# Finding a target volume per atom among crystals of space group Cmc2_1

Out of 11 crystals of space group Cmc2_1, we look for a crystal whose volume per atom comes to 10.5 Å³, allowing 0.9 Å³. Its volume per atom is computed candidate by candidate with PBE in VASP 6.6.1.

We already have the mean atomic mass for all candidates, and it is listed below.

<table>
<tr><th>candidate</th><th>mean atomic mass (u)</th></tr>
<tr><td>Al3BN4</td><td>18.47</td></tr>
<tr><td>GaIn2As3</td><td>87.35</td></tr>
<tr><td>GaB2P3</td><td>30.71</td></tr>
<tr><td>Mn4MoSiC</td><td>50.83</td></tr>
<tr><td>Ho2GaCo3Sn4</td><td>105.12</td></tr>
<tr><td>LiSi2N3</td><td>17.52</td></tr>
<tr><td>Mn5NiP4</td><td>45.73</td></tr>
<tr><td>Zn2CdTe3</td><td>104.33</td></tr>
<tr><td>Tb2GaFe3Sn4</td><td>103.00</td></tr>
<tr><td>Nd2Cr2GeS8</td><td>55.51</td></tr>
<tr><td>Cs2Te3</td><td>129.72</td></tr>
</table>

Among crystals of space group Cmc2_1, a higher mean atomic mass has mostly gone together with a larger volume per atom in earlier results, and the search uses this to decide which candidate to try. Taking Mn5NiP4 first, we obtain 11.8 Å³. Being above the target, the result points toward a lower mean atomic mass, so we calculate GaB2P3 (30.71 u) and find 14.4 Å³. Contrary to the rule of thumb, GaB2P3 takes us further from the target. The mean atomic mass evidently does not decide everything, and we carry on. Being above the target, the result points toward a lower mean atomic mass, so we calculate LiSi2N3 (17.52 u) and find 9.9 Å³. With that, the search is over, since this crystal matches the target within the tolerance after three runs.